## Matching a prescribed density within crystals of space group Cmmm that contain phosphorus

This section identifies which of 11 crystals of space group Cmmm that contain phosphorus has a density of 3.987 g/cm³, within 0.100 g/cm³. The density is calculated for one candidate at a time with PBE in VASP. For each candidate, the mean atomic mass is available in advance:

| candidate | mean atomic mass (u) |
|---|---|
| B2P | 17.53 |
| Al3B2P | 22.26 |
| Sc2AlP3 | 34.97 |
| Al2GaP3 | 36.10 |
| Ti2P2Te | 57.06 |
| MoP | 63.46 |
| In3PN2 | 67.24 |
| Si2P | 29.05 |
| Al4B3P | 21.42 |
| GeP4 | 39.31 |
| SbP5 | 46.10 |

Among crystals of space group Cmmm that contain phosphorus, a higher mean atomic mass has in earlier results mostly gone together with a higher density, and the selection follows this relation. The first candidate is Al3B2P, with a density of 1.814 g/cm³. A result below the target calls for a crystal with a higher mean atomic mass. The next candidate, SbP5 (46.10 u), gives 4.002 g/cm³. This crystal thus meets the target of 3.987 g/cm³ within the tolerance and ends the search after two runs.